### Tuning the electronic permittivity of SiC (wurtzite) through the pressure

The aim of this part of the work was to locate the pressure for which the electronic permittivity of SiC (wurtzite) equals 6.99 within a tolerance of 0.01. The calculations were carried out with PBE in Quantum ESPRESSO 7.5. Since runs are possible only at 0, 5, 10 and 15 GPa, the answer is restricted to these values.

Starting at 0 GPa, we obtain 7.05. With the first run at the edge of the range giving too high a value, the search could continue in one direction only, and the run at 10 GPa then gave 6.94. Drawing a straight line through the last two points suggests that the target is reached at roughly 5.5 GPa. At the nearest available setting, 5 GPa, the calculation yields 6.99. This value lies within the tolerance, so the search was complete after three runs.

A complete record of the runs discussed above is given in the table that follows, in the order of their execution.

\begin{tabular}{lr}
\hline
pressure (GPa) & electronic relative permittivity \\
\hline
0 & 7.05 \\
10 & 6.94 \\
5 & 6.99 \\
\hline
\end{tabular}